Search over the pressure for a target density in PbSe (rock salt)

For PbSe (rock salt), the pressure required for a density of 8.540 g/cm³ within 0.040 g/cm³ is located by successive PBE runs in Quantum ESPRESSO. Calculations are available only at the following settings: 0, 2, 4 and 6 GPa.

Starting at 0 GPa, the calculation returns 7.927 g/cm³. The result so far is too low. Given that pressure raises the density, 2 GPa is chosen next and yields 8.242 g/cm³.

A straight line through the last two runs reaches the target at about 3.9 GPa. The nearest available setting, 4 GPa, gives 8.523 g/cm³. As this is within tolerance of the target value, no further runs are needed.